**Strain along [1-100] under uniaxial stress as a handle on the mean nearest-neighbour distance of LiNbO3 (R3c)**

The goal is a mean nearest-neighbour distance of 1.9060 Å, within 0.0007 Å, for LiNbO3 (R3c). The setting to adjust is the strain along [1-100] under uniaxial stress, and each run uses PBEsol in the unnamed code. Keep in mind that calculations are possible at -3, -2, -1 and 0 % only.

Starting at −3 %, the result is 1.9020 Å. So far the result is too low, and it is known that stretching a crystal usually moves its atoms apart. The search therefore continues with −1 % and obtains 1.9110 Å. Taking a straight line through the last two points, the target falls at about −2.1 %. Running at the nearest setting, −2 %, gives 1.9063 Å. Since this is within the tolerance, no further runs are needed. In total the search took three runs.